Among 11 crystals of three elements, one with an elastic constant C11 of 291.4 GPa, within 10.0 GPa, was sought. Each candidate was calculated in turn with PET-OMat-S in UPET 0.3.1.

Values of the mean nearest-neighbour distance from earlier calculations are given below for all candidates.

| candidate | structure | mean nearest-neighbour distance (Å) |
|---|---|---|
| NiCu2Ag | P-3m1 | 2.54 |
| Li2GdIn | Heusler | 3.00 |
| AlNiCu3 | R3m | 2.53 |
| LaTlSe2 | R-3m | 3.12 |
| LaNi2Si3 | P6/mmm | 2.54 |
| Si6SnC7 | R3m | 1.91 |
| Ta2CrC2 | R-3m | 2.13 |
| Na6GeS | P-6m2 | 2.95 |
| K5AuSb2 | R-3m | 3.27 |
| Y3Mg4Sc | Im-3m | 3.25 |
| Mn6FePd | Pm-3 | 2.28 |

For crystals of three elements, a larger mean nearest-neighbour distance had mostly gone with a lower elastic constant C11 in earlier results, and this was used to decide which candidate to try. The search began with LaNi2Si3, which gave 181.2 GPa. Being too low, the result pointed to a smaller mean nearest-neighbour distance. Ta2CrC2 (2.13 Å) was calculated next and gave 408.9 GPa. By a straight line through the last two points, the target lay at a mean nearest-neighbour distance of about 2.34 Å. Among the remaining candidates Mn6FePd was nearest (2.28 Å) and gave 285.1 GPa. This one fell within the tolerance and was taken as the result of the search for 291.4 GPa.